## Setting the biaxial strain in the (001) plane for a target mean nearest-neighbour distance in TiN (rock salt)

Calculations with PBE in CP2K are used to find the biaxial strain in the (001) plane at which the mean nearest-neighbour distance of TiN (rock salt) comes to 2.1136 Å, within 0.0020 Å. The available runs cover 0, +1.2, +2.4 and +3.6 % and nothing in between.

Starting from 0 %, the calculation gives 2.1261 Å. The search began at one boundary of the settings, where the value proved too high. Moving to the only side left, it tries +2.4 % and finds 2.1024 Å. A straight line through the last two runs reaches the target at about +1.3 %. The nearest available setting is +1.2 %, which gives 2.1141 Å. This lies close enough to the target to end the search.

All of the runs discussed above are gathered here in the order they were performed.

```
strain (%)  mean nearest-neighbour distance (Å)
0                                        2.1261
2.4                                      2.1024
1.2                                      2.1141
```